# On the biaxial strain in the (001) plane required for a prescribed strain normal to the plane of ZrHfNb2N4 (Pmm2)

The target is a strain normal to the plane of 1.0 % for ZrHfNb2N4 (Pmm2), within 0.1 %. The corresponding biaxial strain in the (001) plane is located by a sequence of r2SCAN calculations in VASP. Only the settings -2, -1, +1 and +2 % are accessible to the calculations.

The initial run is made at +2 % and yields -1.1 %. The current value is too low. It is known that a crystal that is stretched in a plane usually gets thinner across it. The search therefore moves to -1 %, which yields 0.6 %. A straight line through the last two runs reaches the target at about -1.7 %. The nearest available setting, -2 %, gives 1.2 %. No available setting meets the tolerance. The neighbouring settings -2 % and -1 % bracket the target of 1.0 %, and of these -2 % comes closest, with 1.2 %. Interpolating linearly between them gives an estimate of about -1.7 %.

The runs described above are listed below in the order in which they were performed.

```
strain (%),normal strain (%)
2,-1.1
-1,0.6
-2,1.2
```